Finding the biaxial strain in the (100) plane that gives TaNbO5 (P2/m) the wanted volume per atom

We looked for the biaxial strain in the (100) plane at which the volume per atom of TaNbO5 (P2/m) comes to 12.283 Å³, give or take 0.020 Å³. All runs were done with r2SCAN in VASP 6.6.1. Keep in mind that results exist only at -1, -0.5, 0, +0.5 and +1 %.

The search begins at 0 %, with a result of 12.350 Å³.

So far the result is too high. We know that stretching a crystal usually gives it more volume, so the search moves to −0.5 %. That run gives 12.271 Å³.

That result is within the tolerance, which ends the search.

Between the runs, an interpolated estimate for exactly 12.283 Å³ is about −0.424 %.